**Target ionisation energy of GaAs (zinc blende) and the corresponding thickness of a film with (110) faces**

Calculations with PBE in GPAW were used to find the thickness of a film with (110) faces at which GaAs (zinc blende) attains an ionisation energy of 4.908 eV, within 0.004 eV. The settings available for the runs are limited to 6.1, 10.2, 14.2 and 18.3 Å.

At 10.2 Å, the first calculation yielded 4.935 eV. As the value was too high and the direction of change was not yet known, a second run was made at 18.3 Å. It gave 4.899 eV. The results at 10.2 Å and 18.3 Å bracket the target. At 14.2 Å, between them, 4.910 eV was obtained. This lies within the tolerance, and the search was ended after three runs.